Determination of the strain along [0001] under uniaxial stress that yields a prescribed mean nearest-neighbour distance in GaAlN2 (P3m1)

A sequence of runs with SCAN in GPAW is carried out to identify the strain along [0001] under uniaxial stress at which the mean nearest-neighbour distance of GaAlN2 (P3m1) equals 1.916 Å within 0.001 Å. The settings considered here are restricted to -2.4, -1.2, 0, +1.2 and +2.4 %.

The first run, at 0 %, yields 1.908 Å. It is known that stretching a crystal usually moves its atoms apart. With the current value too low, the calculation was therefore repeated at +2.4 %, which yielded 1.923 Å.

A linear estimate from the last two runs places the target near +1.3 %. The closest setting available is +1.2 %, and it yields 1.915 Å. This lies within the tolerance, and the search was concluded after three runs.